Which of 10 crystals of four elements has an effective hole mass of 1.96 mₑ, within 0.07 mₑ? The effective hole mass is calculated for one candidate at a time, with PBE in VASP 6.6.1. The structures used here were relaxed with PBEsol before these calculations were made.

The band gap of every candidate is known from earlier calculations. We list them below.

| candidate | structure | band gap (eV) |
|---|---|---|
| Zr2HfSiO8 | Pm | 2.83 |
| Hf2SiGeO8 | P-1 | 2.91 |
| BaSrHf2O6 | Amm2 | 2.89 |
| Al4SbAs2P | Cm | 0.89 |
| TiSnPb2O6 | Fm-3m | 2.63 |
| Sc3AlGaN5 | Cm | 0.65 |
| HfGeSn2O8 | Immm | 1.51 |
| YAlGa2N4 | Pm | 1.34 |
| YSc2InN4 | Cmme | 0.73 |
| LiLa4AuO8 | Cmmm | 1.77 |

We choose candidates using a trend in earlier results for crystals of four elements. In these, the effective hole mass is mostly larger when the band gap is larger.

1. First, BaSrHf2O6 is calculated. The result is 0.90 mₑ.
2. The result is below the target. The next choice is Hf2SiGeO8, with a larger band gap of 2.91 eV. It gives 1.97 mₑ.

This crystal meets the target. The search took two runs.